## Finding the pressure that gives TiCl2 (CdI2 type) a target density

For TiCl2 (CdI2 type), the pressure is varied until the density comes to 3.56 g/cm³ within 0.01 g/cm³. Runs use the unnamed code with PBE+D3(BJ). Calculations can be run at 0, 0.5, 1 and 1.5 GPa and at no other settings.

At 0 GPa, the first calculation gives 3.46 g/cm³.

So far the value is too low. Given that pressure raises the density, 1 GPa is run next and produces 3.56 g/cm³. This meets the target 3.56 g/cm³ within the tolerance. The search ends here, after two runs.